This search looked for a crystal among 8 crystals of space group R3m whose minimum direct gap was 2.5 eV to within 0.1 eV. Each candidate was calculated separately with PBE in FLEUR. Structural relaxation had been done earlier with PBEsol, and those structures were used as input.

Values of mean atomic mass, available in advance for all candidates, are listed here.

```
candidate  mean atomic mass (u)
CsLaAsCl                  95.55
RbLaAsCl                  83.69
KLaAsCl                   72.09
Tl3SbS3                  118.73
GaAlP2                    39.66
KNbO3                     36.00
MgZnS2                    38.45
Zn2TeSe                   84.33
```

Candidates were picked using a trend seen in earlier results for crystals of space group R3m, where those with a higher mean atomic mass mostly showed a smaller minimum direct gap.

1. For the first candidate, KNbO3, the calculated minimum direct gap was 3.1 eV.
2. Being too high, the value called for a crystal with a higher mean atomic mass. KLaAsCl, at 72.09 u, was chosen and gave 1.8 eV.
3. The value was too low. The search moved to a lower mean atomic mass with GaAlP2 (39.66 u), which gave 1.9 eV.
4. Since the last result fell short of the target, MgZnS2 was tried next, as its mean atomic mass of 38.45 u was lower. It gave 2.5 eV.

This crystal was within the tolerance of the target, and the search ended after four runs.